Which of 15 films that contain magnesium has a surface energy of 1.01 J/m², within 0.04 J/m²? The surface energy is calculated with r2SCAN in the unnamed plane-wave code, one candidate at a time. Earlier calculations give the mean nearest-neighbour distance of each candidate, listed in the table below.

```json
[
  {"candidate": "MgZnSeS(11-20)", "crystal structure": "P3m1", "film": "6.0 Å", "mean nearest-neighbour distance (Å)": 2.36},
  {"candidate": "MgTiTlAg(110)", "crystal structure": "F-43m", "film": "12.0 Å", "mean nearest-neighbour distance (Å)": 2.84},
  {"candidate": "BaMgAgGe2(100)", "crystal structure": "I-4m2", "film": "4.5 Å", "mean nearest-neighbour distance (Å)": 2.73},
  {"candidate": "MgAlInO4(11-20)", "crystal structure": "R3m", "film": "8.3 Å", "mean nearest-neighbour distance (Å)": 1.91},
  {"candidate": "MgAl5(010)", "crystal structure": "C2/m", "film": "8.8 Å", "mean nearest-neighbour distance (Å)": 2.75},
  {"candidate": "MgZnTe2(110)", "crystal structure": "I-42d", "film": "6.7 Å", "mean nearest-neighbour distance (Å)": 2.63},
  {"candidate": "Mg4Se3S(11-20)", "crystal structure": "P-6m2", "film": "4.5 Å", "mean nearest-neighbour distance (Å)": 2.50},
  {"candidate": "Mg2Cd3Te3Se2(010)", "crystal structure": "Cm", "film": "6.7 Å", "mean nearest-neighbour distance (Å)": 2.64},
  {"candidate": "Mg4NiO5(100)", "crystal structure": "C2/m", "film": "17.1 Å", "mean nearest-neighbour distance (Å)": 2.03},
  {"candidate": "Mg3Sn(0001)", "crystal structure": "P6_3/mmc", "film": "5.2 Å", "mean nearest-neighbour distance (Å)": 3.13},
  {"candidate": "MgSiN2(11-20)", "crystal structure": "P3m1", "film": "7.7 Å", "mean nearest-neighbour distance (Å)": 1.76},
  {"candidate": "Mg2ZnO3(010)", "crystal structure": "Immm", "film": "8.6 Å", "mean nearest-neighbour distance (Å)": 2.10},
  {"candidate": "Mg2ZnCdO4(11-20)", "crystal structure": "P3m1", "film": "8.3 Å", "mean nearest-neighbour distance (Å)": 1.95},
  {"candidate": "Mg3N2(10-10)", "crystal structure": "P6_3/mmc", "film": "12.0 Å", "mean nearest-neighbour distance (Å)": 2.05},
  {"candidate": "MgNb2S4(001)", "crystal structure": "Pnnm", "film": "5.0 Å", "mean nearest-neighbour distance (Å)": 2.40}
]
```

For films that contain magnesium, the mean nearest-neighbour distance and the surface energy mostly move in opposite directions in earlier results, with a larger mean nearest-neighbour distance going with a lower surface energy. The choice below follows this.

The first candidate is MgZnTe2(110), with a surface energy of 0.37 J/m².

The result is too low, so the search moves to a smaller mean nearest-neighbour distance. For MgZnSeS(11-20), with 2.36 Å, the value is 0.46 J/m².

With the value below the target, Mg3N2(10-10) is chosen for its smaller mean nearest-neighbour distance of 2.05 Å. It yields 1.43 J/m².

Next, a linear estimate from the last two results gives a mean nearest-neighbour distance of about 2.18 Å, so Mg2ZnO3(010) (2.10 Å) is calculated. It gives 1.01 J/m².

The search among the candidates therefore ends with this crystal, whose result lies within the tolerance.